Candidates from a set of 13 crystals of two elements are calculated in turn, with PBE+D3 in CP2K, until one has a mean nearest-neighbour distance within 0.060 Å of 3.437 Å. The table gives the known mean atomic mass for every candidate.

| candidate | structure | mean atomic mass (u) |
|---|---|---|
| Al2Au | antifluorite | 83.6 |
| LaAs | NiAs type | 106.9 |
| LuSe | rock salt | 127.0 |
| Ge2Sn | C2/m | 88.0 |
| SiSn | R-3m | 73.4 |
| CaO | rock salt | 28.0 |
| SiC | rock salt | 20.0 |
| NaBi2 | cubic Laves | 147.0 |
| CaSe | rock salt | 59.5 |
| SnBi4 | I4/mmm | 190.9 |
| InAg2 | Pmm2 | 110.2 |
| SiO2 | rutile | 20.0 |
| PbBi | P4/mmm | 208.1 |

Previous results for crystals of two elements relate the two properties. Those with a higher mean atomic mass mostly have a larger mean nearest-neighbour distance, and this directs the choice.

The calculation for SiO2, the first candidate, yields 1.773 Å. A value below the target calls for a higher mean atomic mass. The choice is PbBi, whose mean atomic mass is 208.1 u, and its result is 3.502 Å. A linear estimate places the target at a mean atomic mass of about 201.0 u. Among those not yet calculated, SnBi4 comes closest with 190.9 u. It yields 3.408 Å. This is the crystal sought. The search ends after three runs.